## Selection of crystals that contain cadmium by band gap

Among 11 crystals that contain cadmium, one is sought whose band gap lies within 0.1 eV of 3.1 eV. Candidates are calculated one after the other, using PBEsol in GPAW 26.7.0. The formation energies of the candidates come from earlier calculations. They are as follows.

```
candidate              formation energy (eV/atom)
Cd2HgSe2S (P3m1)                          -0.4683
InCd2 (I4/mmm)                             0.0516
Mg5Cd3S8 (P3m1)                           -1.1287
Nb2ZnCdS7 (C2)                            -0.6318
Cd8Te3Se4S (R3m)                          -0.4832
Mg3Zn6Cd3Se11S (P31m)                     -0.7633
CdSi2GeO7 (C2)                            -2.1534
MgCdCu2O4 (Pm)                            -1.0494
Mg2CdHgTe4 (Cm)                           -0.5401
Cd2P3 (C2/m)                               0.1166
CdPdP4 (Pc)                               -0.1763
```

The choice is guided by earlier results for crystals that contain cadmium. In these, a higher formation energy mostly comes with a smaller band gap.

Mg2CdHgTe4 is calculated first. It gives 1.0 eV. This is too low. A crystal with a lower formation energy is next: CdSi2GeO7, with -2.1534 eV/atom. It gives 3.1 eV. The crystal meets the target. No further candidates are needed.